# A target mean nearest-neighbour distance among crystals of space group P3m1

Calculations with r2SCAN+D3(BJ) in the unnamed plane-wave code are used to find which of 10 crystals of space group P3m1 reaches a mean nearest-neighbour distance of 2.4560 Å, within 0.0300 Å. We go through the candidates one by one.

Each candidate comes with a known mean atomic mass, as listed here.

```
candidate   mean atomic mass (u)
PdTeSe                     104.3
AlAgO2                      41.7
Al8Se5S3                    44.2
W2Se3S                     106.1
Ga8Se5S3                    65.6
NbMoSeS3                    60.7
Lu2Bi2AsCl                 146.4
AlAgSe2                     73.2
AlAgS2                      49.7
ZnSiN2                      30.4
```

We can make use of earlier results for crystals of space group P3m1. In those, the mean atomic mass and the mean nearest-neighbour distance mostly rise together, so a higher mean atomic mass points to a larger mean nearest-neighbour distance. We start the search with AlAgS2 and obtain 2.3987 Å. The value is below the target. We therefore choose NbMoSeS3, which has a higher mean atomic mass of 60.7 u, and obtain 2.4573 Å. This crystal meets the target of 2.4560 Å. The search took two runs.